Screening of films with (11-20) faces by electron affinity

Target for this search: an electron affinity of 3.5 eV, within 0.1 eV, among 8 films with (11-20) faces. The candidates are calculated one by one with PBE in the unnamed code.

From previous calculations, the following values of the band gap are known for the candidates.

| candidate | crystal structure | film | band gap (eV) |
|---|---|---|---|
| Al4Ga6Bi5Sb5(11-20) | – | 9 Å, Bi at the surface | 0.532 |
| Al5P3N2(11-20) | R3m | 3.6 Å | 2.029 |
| Si5Sn(11-20) | P3m1 | 8.0 Å, H-capped | 1.203 |
| In2CS(11-20) | R3m | 5.8 Å | 0.390 |
| GaInN2(11-20) | R3m | 5.1 Å | 0.562 |
| La2AlFeO6(11-20) | R-3 | 8.3 Å | 0.296 |
| NaCuCl2(11-20) | P3m1 | 4.1 Å | 2.011 |
| AlInSbAs(11-20) | P3m1 | 10.9 Å | 0.822 |

In earlier work on films with (11-20) faces, crystals with a larger band gap have mostly shown a smaller electron affinity. The next candidate is chosen with this in mind.

1. First, La2AlFeO6(11-20) was calculated, giving 4.5 eV.
2. The value lies above the target. The next calculation was for Si5Sn(11-20), which has a larger band gap (1.203 eV), and the result was 3.5 eV.

The result matches the target of 3.5 eV, so this is the crystal that was looked for. The search took two runs.